## Tuning the volume per atom of Sn2Se3S (P-3m1) through the biaxial strain in the (0001) plane

The question was what biaxial strain in the (0001) plane brings the volume per atom of Sn2Se3S (P-3m1) to 25.73 Å³, give or take 0.02 Å³. I searched for the answer with PBE+D3 in CP2K 2026.2. Any run I do has to be at one of -1, -0.5, 0, +0.5 and +1 %, as no other settings are possible.

The first calculation was at +0.5 %. It came out at 26.07 Å³. The value so far was too high. Since stretching a crystal usually gives it more volume, I knew which side to go to, and the next run at -0.5 % gave 25.85 Å³. A linear estimate from the two latest runs gives about -1.05 %. The nearest available setting is -1 %, and there the result was 25.72 Å³. This is close enough to 25.73 Å³, and the search ended with that run.